# Finding a crystal with a target formation energy among crystals of space group I4/mmm that contain aluminium

We look for a crystal among 10 crystals of space group I4/mmm that contain aluminium with a formation energy of −0.34 eV/atom, to within 0.02 eV/atom. Each candidate is calculated separately, using PBE in VASP.

We start from the volume per atom of the candidates, taken from earlier calculations and collected in the table below.

```
candidate  volume per atom (Å³)
Al4Ga                      16.8
Al4Cu                      15.3
LuAl8Fe4                   14.4
LuCr4Al8                   15.3
TaAl2Ag                    16.8
Sc4AlN5                    11.0
TiAl2Rh                    14.8
Al2Co2Ag                   13.6
YAl4Fe8                    13.7
Al2Co2Pt                   12.8
```

In earlier results for crystals of space group I4/mmm that contain aluminium, the formation energy has mostly been higher where the volume per atom is larger, so the volume per atom serves as a guide for picking candidates. First up is TaAl2Ag, with a result of 0.13 eV/atom. That is too high, so the next candidate has a smaller volume per atom: Al4Cu, with 15.3 Å³. It gives −0.08 eV/atom. A straight line through the last two results puts the target at a volume per atom of about 13.4 Å³. Of the candidates left, Al2Co2Ag comes nearest (13.6 Å³), and it gives −0.20 eV/atom. From a straight line through the last two points, the target should lie near a volume per atom of 11.6 Å³. Among the remaining candidates, Sc4AlN5 (11.0 Å³) is closest, and it yields −1.70 eV/atom. Since the value is too low, we pick Al2Co2Pt, whose volume per atom is larger at 12.8 Å³. The calculation gives −0.55 eV/atom. The search ends here without a match. Judging from the results so far and the rule that guided the search, the crystal we want should have a volume per atom between 12.8 Å³ and 13.6 Å³, but none of the untried candidates falls in that range. The closest result was that of Al2Co2Ag, at −0.20 eV/atom.